We searched for the biaxial strain in the (001) plane at which Al3Ga5N8 (Cm) had an effective hole mass of 0.500 mₑ, allowing a deviation of 0.005 mₑ. All runs used PBE in VASP 6.6.1. We could only run calculations at -2.4, -1.2, 0, +1.2 and +2.4 %, so we limited the search to these settings.

At -1.2 %, the first calculation gave 0.592 mₑ. The value was above the target, but a single run did not show the direction to move in. We tried 0 % next and got 0.542 mₑ. From the last two points, a straight line gave about +1.0 % for the target. The nearest available setting was +1.2 %. It gave 0.518 mₑ. A straight line through the last two runs reached the target at about +2.1 %. The nearest setting available was +2.4 %, which gave 0.497 mₑ. That result fell within the tolerance of the target, and we ended the search after four runs.